Among 13 crystals of two elements I want to find one with a volume per atom of 36.1 Å³, within 1.0 Å³. The volume per atom is computed with PBE in VASP 6.6.1 for one candidate after another. The table below lists the mean atomic mass of each candidate, which is already known.

| candidate | mean atomic mass (u) |
|---|---|
| Ni3P (P6_322) | 51.8 |
| CrP (Pnma) | 41.5 |
| Hg3Bi2 (Pn-3m) | 203.9 |
| TaAg3 (Cu3Au type) | 126.1 |
| NiCu2 (I4/mmm) | 61.9 |
| SiO2 (I-42d) | 20.0 |
| Fe2Pd (I4/mmm) | 72.7 |
| NbW4 (I4/mmm) | 165.7 |
| BaCu (P6_3/mmc) | 100.4 |
| ZrSe2 (fluorite) | 83.1 |
| TbBi (rock salt) | 184.0 |
| MnCo3 (C2/m) | 57.9 |
| SnS2 (Pa-3) | 60.9 |

Earlier results tell me that, for crystals of two elements, the volume per atom mostly follows the mean atomic mass. This guides which candidate I try next.

1. The first candidate is ZrSe2. It gives 24.0 Å³.
2. The result is too low. The next candidate should have a higher mean atomic mass, so I take NbW4, with 165.7 u, and obtain 16.5 Å³.
3. This goes against the rule of thumb: NbW4 takes me further from the target. So the mean atomic mass is not the whole story, and I keep going. Since the value lies below the target, I choose a crystal with a higher mean atomic mass. This is Hg3Bi2 (203.9 u), which gives 36.0 Å³.

This is near enough to 36.1 Å³, and I take this crystal as the one sought.